This entry records the search for the biaxial strain in the (111) plane at which the strain normal to the plane of OsSi (P2_13) reaches 1.228 %, within 0.100 %. Each run is a PBE calculation performed in CP2K. Calculations are available only at the following settings: -2, -1, +1 and +2 %.

The first run, at +2 %, gives -0.983 %.
So far the result is too low. It is known that a crystal that is stretched in a plane usually gets thinner across it. The search therefore moves to -1 %, which yields 0.562 %.
The straight line defined by the last two runs meets the target at approximately -2.3 %. The next run is therefore made at -2 %, the nearest available setting, giving 1.183 %.
This value meets the target of 1.228 % within the tolerance, which concludes the search.